## Cd7SeS6 (R3m): setting the mean nearest-neighbour distance by changing the biaxial strain in the (0001) plane

At which biaxial strain in the (0001) plane does the mean nearest-neighbour distance of Cd7SeS6 (R3m) reach 2.5208 Å, within 0.0008 Å? Calculations with Stillinger-Weber in LAMMPS answer this. Only the values -1.5, -1, -0.5 and 0 % can be sampled in the calculations.

The search begins at 0 %, which gives 2.5305 Å. The value is too high at this point. We moved to -1 %, since stretching a crystal usually moves its atoms apart. The new value is 2.5213 Å. The value is within the tolerance. No further runs are needed. The search took two runs.